The task is set for Si2SnC (R3m). At which pressure does its Fermi velocity come to 9.38 ×10⁵ m/s, within 0.07 ×10⁵ m/s? Calculations with rev-vdW-DF2 in VASP are used to answer this. Calculations can be carried out at 0, 2, 4 and 8 GPa, and at no other settings.

The starting point is 0 GPa. There, 9.19 ×10⁵ m/s is found.

Too low a value was returned by the first run. That run had been made at an extreme setting. For this reason the remaining candidates all lie on one side, and 2 GPa is taken next. The result is 9.56 ×10⁵ m/s. No setting meets the tolerance. The target of 9.38 ×10⁵ m/s lies between the results of 0 GPa and 2 GPa, which are neighbours among the available settings. Neither result is close enough. The nearest is obtained with 2 GPa, at 9.56 ×10⁵ m/s. A straight line between the two results reaches the target at about 1.0 GPa.